The maximum zone-centre phonon frequency without LO shift of CuS (P6_3mc) should come to 335.71 cm⁻¹, within 0.60 cm⁻¹. Calculations in the unnamed plane-wave code with PBEsol show at which biaxial strain in the (0001) plane this happens. Runs are possible only at -2.4, -1.2, 0, +1.2 and +2.4 %.

We start at +1.2 % and get 329.82 cm⁻¹. The result falls short of the target. With one run the direction is unknown, so the next run uses 0 %, which gives 332.56 cm⁻¹. The last two runs, joined by a straight line, point to about −1.4 %. The next run, at −1.2 %, the nearest available setting, gives 335.81 cm⁻¹. This meets the target of 335.71 cm⁻¹ within the tolerance, and the search stops.